Objective: identify which of 12 crystals of space group Cm that contain selenium has a formation energy of -0.210 eV/atom, within 0.040 eV/atom. The formation energy is calculated with r2SCAN+D3(BJ) in VASP, one candidate at a time.

The table below gives the mean atomic mass of every candidate, which is known beforehand.

| candidate | mean atomic mass (u) |
|---|---|
| BiSbTeSe2 | 123 |
| Mo4SeS7 | 57 |
| Sn3Se5S | 87 |
| WMoSeS3 | 76 |
| Nb2PdSe3S3 | 69 |
| Zr2TeSeS2 | 76 |
| Al2Ga4Se3S3 | 55 |
| Bi2Sb4Te8Se | 134 |
| Bi6Te3Se2S4 | 128 |
| WMoSe3S | 91 |
| BiSb3Te5Se | 129 |
| ZrHf3Te4Se3S | 117 |

Within crystals of space group Cm that contain selenium, earlier results link a higher mean atomic mass to a higher formation energy in most cases. The selection relies on this.

The first candidate is Bi6Te3Se2S4, with a formation energy of -0.343 eV/atom. Since the value falls short of the target, Bi2Sb4Te8Se is chosen next for its higher mean atomic mass of 134 u. Result: -0.191 eV/atom. This crystal meets the target of -0.210 eV/atom within tolerance. The search ends after two runs.